# Searching crystals of space group R3m that contain nitrogen for a target Drude plasma energy

Below, 11 crystals of space group R3m that contain nitrogen are examined one at a time until one has a Drude plasma energy within 0.1 eV of 4.5 eV. Each Drude plasma energy is calculated with PBEsol in VASP. Earlier calculations give the Fermi velocity for every candidate, as shown in the following table.

| candidate | mean Fermi velocity (×10⁵ m/s) |
|---|---|
| TiCrCN | 2.32 |
| ZrNbCN | 6.80 |
| ZrTiCN | 6.68 |
| AlInSbN | 4.60 |
| ZrTaCN | 7.67 |
| HfNbCN | 6.80 |
| VWN | 3.44 |
| NbCrCN | 3.42 |
| TiNbCN | 6.41 |
| NbVCN | 4.67 |
| TaMoN | 4.04 |

Earlier results for crystals of space group R3m that contain nitrogen show that those with a higher Fermi velocity mostly have a higher Drude plasma energy. This guides the choice of the next candidate.

Starting with ZrTaCN, we obtain 6.8 eV. The result lies above the target, so the search moves to a lower Fermi velocity. TaMoN, at 4.04 ×10⁵ m/s, gives 4.8 eV. A straight line through the last two results puts the target at a Fermi velocity of about 3.50 ×10⁵ m/s. Of the remaining candidates, VWN comes nearest (3.44 ×10⁵ m/s), and it gives 4.5 eV. The search therefore ends with this crystal.